The aim of this search is a maximum zone-centre phonon frequency without LO shift of 481.3 cm⁻¹ within 10.0 cm⁻¹ among 14 crystals that contain nickel. The maximum zone-centre phonon frequency without LO shift of each candidate was calculated individually with PET-OMat-S in UPET 0.3.1.

From earlier calculations, I have the following values of volume per atom for the candidates.

| candidate | structure | volume per atom (Å³) |
|---|---|---|
| Cr2NiS4 | spinel | 16.352 |
| Ni2TeCS2 | P2_1 | 15.687 |
| Co2NiTe4 | spinel | 21.209 |
| TiNi2W | P4/mmm | 13.314 |
| Ni2Pd | P-3m1 | 12.493 |
| Fe2NiPdB2 | Fmm2 | 9.729 |
| MnNi2 | I4/mmm | 11.667 |
| ZnGa4Ni | C2/m | 17.063 |
| BaNiSnTe4 | I-4 | 32.531 |
| Ni3RuSi2 | P-3m1 | 11.475 |
| MnCoNiPt | Pmmm | 12.519 |
| NiCu4AgSn2 | R3m | 15.053 |
| Ni2SiGe | Cm | 12.883 |
| NiCu3Sb3As5 | Pm | 19.665 |

For crystals that contain nickel, earlier calculations show that the maximum zone-centre phonon frequency without LO shift mostly falls as the volume per atom rises: a larger volume per atom usually comes with a lower maximum zone-centre phonon frequency without LO shift. This guided my choice.

Starting with Ni2Pd, I obtain 264.6 cm⁻¹. Because this is too low, I picked Fe2NiPdB2 next, with a smaller volume per atom (9.729 Å³). The calculation yields 482.9 cm⁻¹. That is within the tolerance of the target, and I stopped the search at this crystal.